Finding a target band gap among crystals of space group Cc

The question is which of 11 crystals of space group Cc comes within 0.100 eV of a band gap of 3.820 eV. Calculations with r2SCAN in the unnamed code check one candidate at a time.

The table lists the mean nearest-neighbour distance of every candidate, taken from earlier calculations.

| candidate | mean nearest-neighbour distance (Å) |
|---|---|
| Si3Ge3N8 | 1.7550 |
| ThPbI2Br4 | 2.9307 |
| Ni3PdGe4 | 2.3672 |
| ThPbI5Br | 3.0311 |
| HfSi3Ge2N8 | 1.7692 |
| Si3Ge2SnN8 | 1.7663 |
| ZnSnSbP | 2.4866 |
| NiPd3Ge4 | 2.4461 |
| Si3GeSn2N8 | 1.7804 |
| Si3Sn3N8 | 1.8019 |
| ZrSi3Ge2N8 | 1.7706 |

Earlier results for crystals of space group Cc show a trend: as the mean nearest-neighbour distance grows, the band gap mostly falls. This trend steers the choice of the next candidate. We start with Si3Ge2SnN8. Its band gap comes out as 3.299 eV. The result stays under the target. The next candidate, Si3Ge3N8, has a smaller mean nearest-neighbour distance (1.7550 Å) and gives 3.881 eV. The result matches the target of 3.820 eV within the tolerance. This is the crystal the search looks for.